### Tuning the mean nearest-neighbour distance of Bi5AsTe3Se3 (P3m1) through the biaxial strain in the (0001) plane

Our aim is a mean nearest-neighbour distance of 2.9699 Å for Bi5AsTe3Se3 (P3m1), within 0.0009 Å, by choosing the biaxial strain in the (0001) plane. We find the right setting through SevenNet-0+D3(BJ) calculations done with SevenNet. The settings open to us are limited to 0, +1, +2 and +3 %, so only these can be considered.

At 0 %, the first calculation yields 2.9575 Å. We know that stretching a crystal usually moves its atoms apart. With the current value too low, this points to +2 % as the next setting, and the run there gives 2.9695 Å. This is within the tolerance, so the search ends here.